Goal for Zn3CdS4 (Pm): find the biaxial strain in the (100) plane at which its volume per atom reaches 21.52 Å³, within 0.05 Å³. We calculate this with PET-OMat-S in UPET. The available settings are limited to -2.4, -1.6, -0.8 and 0 %, and the answer must be sought among these.

The first run, at 0 %, gives 21.62 Å³. With the value too high and knowing that stretching a crystal usually gives it more volume, we step over to -0.8 %. That run gives 21.38 Å³. So the available settings skip over the target: -0.8 % and 0 % are adjacent, their results straddle 21.52 Å³, and both are outside the tolerance. Closest is 0 % at 21.62 Å³. Linear interpolation between them suggests about -0.33 %.